Search over biaxial strain in the (110) plane for a target mean nearest-neighbour distance of ZnAl2Se4 (I-42m)

For ZnAl2Se4 (I-42m), the biaxial strain in the (110) plane is varied until the mean nearest-neighbour distance comes to 2.397 Å within 0.001 Å. Method: HISS, program: the unnamed code. No settings other than -2, -1, 0, +1 and +2 % can be run.

A first run at 0 % gives 2.405 Å. Because stretching a crystal usually moves its atoms apart, and the value obtained so far is too high, the search was moved to -2 %. This run gave 2.389 Å. The last two runs, joined by a straight line, put the target near -1.0 %. At -1 %, the nearest available setting, 2.397 Å is obtained. The result lies within the tolerance of the target, so the search was ended after three runs.